### Finding the right share of Se replaced by Te for a chosen longitudinal speed of sound in PbSe (rock salt)

We look for the share of Se replaced by Te that gives PbSe (rock salt) a longitudinal speed of sound of 3.34 km/s, within 0.02 km/s. Each run is an r2SCAN calculation in VASP 6.6.1. Runs were possible at a fixed set of settings only. These were 0, 25, 50, 75 and 100 %.

We start at 0 %. The result is 3.39 km/s. The search began at an extreme setting. The result came out too high. Only settings on one side can bring it down, so 50 % is next. The new value is 3.25 km/s. A linear estimate from the last two results points to about 18 %. We run the closest setting, 25 %, and get 3.31 km/s. No setting hits the target. 0 % and 25 % sit next to each other, and their results bracket 3.34 km/s. Both miss by more than the tolerance allows. 25 % comes closest, at 3.31 km/s. Drawing a straight line between them puts the target near 16 %.